The question is at which strain along [001] under uniaxial stress the mean nearest-neighbour distance of NaZn2Ge2 (I4/mmm) comes to 2.621 Å to within 0.002 Å. It is answered by calculations with LDA in GPAW. Only the settings -2, -1, 0, +1 and +2 % are available for the calculations.

Run 1, at -1 %, gives 2.596 Å. The current result is too low. It is known that stretching a crystal usually moves its atoms apart, so the search moves to +1 %, where the value is 2.612 Å. Drawing a straight line through the two latest results puts the target near +2.1 %, so the next run is at +2 %. It gives 2.621 Å. This meets the target of 2.621 Å within the tolerance, and the search stops here.